The question is at which share of Sb replaced by Bi the lattice parameter c of Sb2Te2Se (R-3m) reaches 10.44 Å, within 0.01 Å. Calculations with HSE06+D3 in VASP 6.6.1 answer it. Runs are available only at the following settings: 0, 25, 50, 75 and 100 %.

The first run, at 100 %, gives 10.52 Å. The opening run used the extreme setting at one end. Its value lay above the target. The remaining candidates all lie on one side of it. Of these, 50 % comes next. It yields 10.44 Å. This is close enough to the target. No further runs are needed.